For CaSbCN (R3m), the aim is a density of 3.620 g/cm³ within 0.009 g/cm³, reached by varying the pressure. The runs use PBEsol in VASP. Runs can be carried out at 0, 0.5, 1 and 1.5 GPa, and at no other setting.

The opening run is made at 0 GPa and gives 3.442 g/cm³. The value obtained so far is too low. Since pressure raises the density, the next run uses 0.5 GPa, which gives 3.507 g/cm³.

Following a straight line through the two latest results leads to about 1.37 GPa. The nearest setting, 1.5 GPa, produces 3.619 g/cm³. This value lies within the tolerance of the target, so the search stops here.